We look for the biaxial strain in its plane that brings the band gap of YCl3 (single layer) to 5.059 eV, with a tolerance of 0.010 eV, using PBE calculations in VASP 6.6.1. Calculations can only be run at the following settings: -1.5, -0.75, 0, +0.75 and +1.5 %.

Starting at 0 %, we obtain 5.118 eV. That value is too high, but a single run does not show in which direction to move. A second run at −0.75 % gives 5.078 eV. The last step went in the right direction but not far enough, so the next run is at −1.5 %. It gives 5.028 eV. Although 5.059 eV falls between the results for −1.5 % and −0.75 %, neither is close enough, and there is no setting between them to try. We therefore report −0.75 %, at 5.078 eV, as the closest. Interpolating linearly between the two suggests the target would be reached at about −1.03 %.

Below is a summary of all the runs, kept in the order in which they were made.

| strain (%) | band gap (eV) |
|---|---|
| 0 | 5.118 |
| −0.75 | 5.078 |
| −1.5 | 5.028 |